Screening gallium-doped crystals that contain carbon for a target maximum gap near the Fermi level

Which of 9 gallium-doped crystals that contain carbon has a maximum gap near the Fermi level of 1.14 eV, within 0.08 eV? The maximum gap near the Fermi level is calculated with PBEsol in the unnamed plane-wave code, one candidate at a time. For each candidate the change in volume per atom is already known from earlier calculations:

| candidate | crystal structure | defect | change in volume (%) |
|---|---|---|---|
| SiC | wurtzite | Ga-doped, −0.75% biaxial strain in the (0001) plane, cell of 36 atoms | 0.702 |
| Si4SnC5 | Cm | Ga-doped, cell of 50 atoms | −1.081 |
| ZnCN2 | I-42d | Ga-doped, cell of 48 atoms | −0.292 |
| C | P6_3/mmc | Ga-doped, cell of 72 atoms | 2.567 |
| Si3SnC4 | P3m1 | Ga-doped, −1.5% biaxial strain in the (0001) plane, cell of 32 atoms | −0.435 |
| CaZnC2O6 | R-3 | Ga-doped, cell of 40 atoms | 2.073 |
| Y2C3N6 | C2/m | Ga-doped, cell of 33 atoms | 2.072 |
| CuBC4N4 | P-43m | Ga-doped, cell of 40 atoms | −0.378 |
| CN | Pnnm | Ga-doped, cell of 64 atoms | 3.385 |

In gallium-doped crystals that contain carbon, as earlier results show, the maximum gap near the Fermi level is mostly larger where the change in volume per atom is larger. This points to which candidate to take. Our first choice is Ga-doped Y2C3N6, and its maximum gap near the Fermi level is 2.52 eV. To bring the value down, we pick a crystal whose change in volume per atom is smaller: Ga-doped CuBC4N4, at −0.378 %. The result is 2.42 eV. The result is above the target. We therefore turn to a crystal with a smaller change in volume per atom, namely Ga-doped Si4SnC5 (−1.081 %), and obtain 0.85 eV. The linear estimate from the last two results is a change in volume per atom of about −0.951 %. Of the crystals left, Ga-doped Si3SnC4, at −0.435 %, is nearest, and it gives 0.93 eV. The search therefore ends without a match. Taken together, the results so far and the rule that guided the search place the change in volume per atom of the wanted crystal between −0.435 % and −0.378 %, yet none of the untried candidates falls in that range. The nearest value came from Ga-doped Si3SnC4, at 0.93 eV. This conclusion rests on four runs.